The question is which biaxial strain in the (100) plane brings the minimum direct gap of PtSn2SeS5 (Cm) to 1.08 eV, within 0.01 eV. Calculations with PBE in CP2K 2026.2 answer it. Structure relaxation used a different method: PBE+D3(BJ). The set of possible settings is limited to 0, +1, +2 and +3 %.

Run one is at 0 %. It gives 1.15 eV.

The first setting lay at the edge of the range. The resulting value was too high. The search could only continue in one direction. It continued with +2 %. The value there is 1.08 eV. This is within the tolerance. The search ends.